At what pressure does AlAs (zinc blende) have a bulk modulus of 72.6 GPa, within 0.4 GPa? Calculations with PBEsol in VASP answer this. Of all possible settings, only 0, 0.5, 1, 1.5 and 2 GPa are covered by calculations.

At 1.5 GPa, the starting point, the result is 78.6 GPa. The result exceeds the target. To find the direction, a second run follows at 0.5 GPa and yields 74.4 GPa. On a straight line through the previous two results the target falls at about 0.07 GPa. Running at 0 GPa, the nearest setting, gives 72.3 GPa. With that, the result lies within the tolerance, and the search stops after three runs.

For reference, the runs appear here in the order in which they were made.

| pressure (GPa) | bulk modulus (GPa) |
|---|---|
| 1.5 | 78.6 |
| 0.5 | 74.4 |
| 0 | 72.3 |